Question: which of the 13 crystals of the CdI2 type has a density of 13.698 g/cm³, within 0.200 g/cm³? The density is calculated with SevenNet-0 in SevenNet, one candidate at a time. The mean atomic mass of each candidate is already known:

| candidate | mean atomic mass (u) |
|---|---|
| Co2Ni | 59 |
| Ga2Cu | 68 |
| Ag2F | 78 |
| Hf2O | 124 |
| CaSi2 | 32 |
| Al2Co | 38 |
| BaGe2 | 94 |
| CoNi2 | 59 |
| Nb2B | 66 |
| Ti2O | 37 |
| Al2Ni | 38 |
| NiTe2 | 105 |
| PdTe2 | 121 |

Among crystals of the CdI2 type, a higher mean atomic mass has mostly gone with a higher density in earlier results. The choice of candidate follows this trend.

Starting with Co2Ni, the density comes out as 8.983 g/cm³.

Too low. Next candidate, higher in mean atomic mass: NiTe2 (105 u), with 7.483 g/cm³.

With NiTe2, the result moved away from the target. The rule of thumb fails here, so mean atomic mass is not the only factor. The search continues. Since the last result is too low, the next candidate has a higher mean atomic mass: Hf2O, at 124 u, giving 13.765 g/cm³.

This meets the target of 13.698 g/cm³, so the search ends with this crystal.